Search of crystals of three elements for a crystal of given formation energy

Question: which of 16 crystals of three elements reaches a formation energy of −1.86 eV/atom, within 0.10 eV/atom? I compute candidates one by one using r2SCAN in GPAW. For guidance, here is the mean atomic mass of each candidate, known beforehand.

| candidate | structure | mean atomic mass (u) |
|---|---|---|
| Cr5W2N7 | P-6m2 | 51.8 |
| ZrHfSi4 | C2/m | 63.7 |
| Mo2SiGe3 | Pm | 73.0 |
| Cd3SeO2 | P-3m1 | 74.7 |
| W5MoN6 | P-6m2 | 91.6 |
| Ag2PdSn | Pmmn | 110.2 |
| SiGe3Pb2 | P3m1 | 110.1 |
| GaInS2 | P4/mmm | 62.2 |
| CsSnF3 | R3c | 61.7 |
| Zn3Se2S | Immm | 64.4 |
| Na2Zr3Cl8 | R3m | 46.4 |
| ZnHg5Te6 | P31m | 152.8 |
| In2SbP | P4/mmm | 95.6 |
| LiAuTe4 | P2/c | 119.1 |
| ScNbP2 | Pmc2_1 | 50.0 |
| Sr4IBr7 | Cm | 86.4 |

Within crystals of three elements, earlier results link a higher mean atomic mass to a higher formation energy in most cases. I let this steer the search. I start with Cd3SeO2, which gives −0.90 eV/atom. Above the target, so the next candidate should have a lower mean atomic mass. Na2Zr3Cl8, at 46.4 u, gives −1.92 eV/atom. The result is close enough to −1.86 eV/atom. I take this crystal as the answer.